This section determines the pressure at which the mean nearest-neighbour distance of CaS (rock salt) reaches 2.7889 Å, within 0.0030 Å, using PBEsol calculations in Quantum ESPRESSO. Runs can be carried out at 0, 1, 2 and 4 GPa, and at no other setting.

The opening run is made at 0 GPa and gives 2.8158 Å. Physical reasoning fixes the next step. The present value is too high, and pressure usually brings the atoms closer together, so the search continues with 1 GPa, giving 2.8010 Å.

The last two runs, joined by a straight line, point to roughly 1.8 GPa. At 2 GPa, the closest setting that can be used, the result is 2.7873 Å. After three runs, the search ends at 2 GPa, where the value of 2.7873 Å meets the target.